Target: a lattice parameter c of 7.3566 Å ± 0.0040 Å for SrHfAl2O6 (P4/mmm). Setting varied: pressure. Method: MACE-MPA-0 in MACE 0.3.16. Runs are available only at 0, 1.5, 3 and 6 GPa.

A first calculation at 0 GPa yields 7.4271 Å.

The last result is too high. Given that pressure usually shortens the lattice parameters, the search continues with 3 GPa. The result there is 7.3898 Å.

From the last two runs, a straight line places the target at roughly 5.7 GPa, so the nearest available setting, 6 GPa, is run next and gives 7.3559 Å.

The search is complete after three runs, since this value is within the tolerance.